Among 17 crystals of four elements, one with a minimum direct gap of 1.84 eV is sought. The tolerance is 0.10 eV. Calculations use LDA in GPAW and cover one candidate per run. Each crystal structure was first relaxed with PBEsol. The present values were calculated afterwards. The mean atomic mass is available for all candidates. The table shows it.

| candidate | mean atomic mass (u) |
|---|---|
| Ca2ZnWO6 (Fm-3m) | 43 |
| Sc2SiGeO7 (Cm) | 28 |
| NaMgBO3 (C2/c) | 18 |
| Y2ScAl3N6 (P3m1) | 32 |
| AlB2SbP2 (P3m1) | 39 |
| Ba2TaBiSe6 (Fm-3m) | 114 |
| Sc4GaInN6 (Pm) | 37 |
| TlBiTeSe (R3m) | 155 |
| MgZn2CdSe4 (Cm) | 73 |
| B4Sb2AsP (I-42m) | 49 |
| BaSrTi2O6 (Fm-3m) | 42 |
| ZnCd3Se2S2 (P3m1) | 78 |
| KLiNb2O6 (R3) | 33 |
| AlIn4As2P3 (Cm) | 73 |
| ZrTiGe2O6 (I4mm) | 38 |
| Ti2SnPb3O9 (Cm) | 65 |
| ZrTiSn2O6 (Pmm2) | 47 |

The choice of candidates relies on earlier results for crystals of four elements. There, the minimum direct gap mostly falls as the mean atomic mass rises. Those with a higher mean atomic mass mostly have a smaller minimum direct gap.

The search starts with TlBiTeSe. The calculated minimum direct gap is 0.15 eV.

Since the value is too low, Ba2TaBiSe6 follows. Its mean atomic mass of 114 u is lower. The calculation gives 0.50 eV.

The last result is too low. A crystal with a lower mean atomic mass is next. This is ZnCd3Se2S2, with a mean atomic mass of 78 u. It gives 0.48 eV.

The step to ZnCd3Se2S2 went the wrong way. The mean atomic mass is therefore not the only factor. Since the value is too low, BaSrTi2O6 follows. Its mean atomic mass of 42 u is lower. The calculation gives 1.77 eV.

The condition is fulfilled by this crystal. No further candidates are examined.